### Finding the pressure that gives Ba3Ti2SnO9 (Cmmm) a target lattice parameter b

Problem: find the pressure for which the lattice parameter b of Ba3Ti2SnO9 (Cmmm) is 17.0394 Å, within 0.0200 Å. Method: calculations with PBEsol+U, carried out in SIESTA. Runs are possible at 0, 2.5, 5 and 10 GPa and at no other setting.

At 0 GPa, the first calculation gives 17.1559 Å. It is known that pressure usually shortens the lattice parameters. Since the value so far is too high, this points the search toward 2.5 GPa, and that setting gives 17.0739 Å.

The direction was right, the step too short. A run at 5 GPa, further in the same direction, gives 16.9965 Å. No setting meets the target. The target of 17.0394 Å falls between the results for 2.5 GPa and 5 GPa, two neighbouring settings, yet both miss it by more than the tolerance. The nearest result comes from 2.5 GPa, at 17.0739 Å, and a straight line between the two gives roughly 3.6 GPa.